## Finding a crystal with a chosen formation energy among crystals that contain niobium

The target is a formation energy of -0.6386 eV/atom, within 0.1000 eV/atom, among 12 crystals that contain niobium. Calculations with PBEsol in ABINIT were done for one candidate at a time. Below is a table of the candidates with their mean atomic mass, which is already known.

```json
[
  {"candidate": "Sr2ScNbO6", "structure": "P4/mmm", "mean atomic mass (u)": 41},
  {"candidate": "Nb3VN4", "structure": "P-6m2", "mean atomic mass (u)": 48},
  {"candidate": "LiNbO3", "structure": "R-3", "mean atomic mass (u)": 30},
  {"candidate": "NaLiNb2O6", "structure": "R3", "mean atomic mass (u)": 31},
  {"candidate": "Nb2Se8I", "structure": "I422", "mean atomic mass (u)": 86},
  {"candidate": "KLiNb2O6", "structure": "R32", "mean atomic mass (u)": 33},
  {"candidate": "Na2NbSbO6", "structure": "R-3", "mean atomic mass (u)": 36},
  {"candidate": "TiNbMo2", "structure": "Imm2", "mean atomic mass (u)": 83},
  {"candidate": "Nb2AlC", "structure": "P6_3/mmc", "mean atomic mass (u)": 56},
  {"candidate": "Zr4Nb2C3N3", "structure": "P-3m1", "mean atomic mass (u)": 52},
  {"candidate": "Nb3W", "structure": "Fm-3m", "mean atomic mass (u)": 116},
  {"candidate": "NbW3", "structure": "Cmmm", "mean atomic mass (u)": 161}
]
```

Previous results indicate that, for crystals that contain niobium, those with a higher mean atomic mass tend to have a higher formation energy as well. I used this to select the candidates.

The first candidate is Zr4Nb2C3N3, and its formation energy comes out as -1.3196 eV/atom.

The value is below the target, so the next candidate has a higher mean atomic mass. This is TiNbMo2 (83 u), which gives -0.1323 eV/atom.

A linear estimate based on the last two results suggests a mean atomic mass of about 70 u. Of the remaining crystals, Nb2AlC (56 u) lies nearest to this, and its result is -0.5915 eV/atom.

This is close enough to -0.6386 eV/atom to meet the tolerance, so this crystal is the one that was wanted.